# Selecting from crystals that contain niobium a crystal with a chosen transverse speed of sound

Here the search runs over 9 crystals that contain niobium. The aim is a transverse speed of sound of 3.040 km/s, within 0.060 km/s, and each candidate is calculated separately with PET-OMat-S in UPET. The table below gives the mean atomic mass of each candidate, which is known beforehand.

| candidate | structure | mean atomic mass (u) |
|---|---|---|
| TiNb2CN2 | P-6m2 | 45.62 |
| TaNb4W8Mo | Amm2 | 151.37 |
| TiNbSiC | R3m | 45.22 |
| NbMnP2 | P-3m1 | 52.45 |
| TaNbNiMo3 | Cmm2 | 103.40 |
| Nb4FeS8 | F-43m | 52.61 |
| NbPtIrMo5 | Pmm2 | 119.99 |
| NbC | zinc blende | 52.46 |
| TiTa4NbC4 | C2/m | 91.26 |

The choice is guided by what earlier results show for crystals that contain niobium: a higher mean atomic mass usually comes with a lower transverse speed of sound.

Starting with TaNb4W8Mo, we find a transverse speed of sound of 2.433 km/s.

The value falls short, so we pick NbPtIrMo5, whose mean atomic mass is lower at 119.99 u. It yields 2.447 km/s.

This is too low, so the next candidate should have a lower mean atomic mass: TiTa4NbC4, with a mean atomic mass of 91.26 u. It gives 3.349 km/s.

By a linear estimate the target should lie at a mean atomic mass of about 101.10 u. No remaining candidate is closer than TaNbNiMo3, at 103.40 u, and its result is 2.498 km/s.

After four runs, the search stops here with nothing found. Read together with the rule that guided the choice of candidates, the results place the mean atomic mass of the wanted crystal between 91.26 u and 103.40 u. No candidate that remains untried has a mean atomic mass in that interval, and the nearest value obtained was 3.349 km/s, for TiTa4NbC4.